Which pressure brings the density of states near the Fermi level of InCo4Bi (P-6m2) to 1.52 states/eV per atom, within 0.03 states/eV per atom? Calculations with PBEsol in VASP can answer this. No settings other than 0, 3, 6 and 12 GPa can be used for the runs.

At 3 GPa, the calculation gives 1.68 states/eV per atom. The value is above the target. Since one point does not indicate the direction, I tried 12 GPa next, which gave 1.45 states/eV per atom. The results at 3 GPa and 12 GPa are on either side of the target. A run at 6 GPa, in between, gave 1.58 states/eV per atom. Between 6 GPa and 12 GPa, two adjacent settings, the result passes the target of 1.52 states/eV per atom, but neither lies within the tolerance. The search therefore concludes without a match. The nearest result is that of 6 GPa, at 1.58 states/eV per atom, and a straight line between the two results suggests the target would be reached at approximately 8.8 GPa.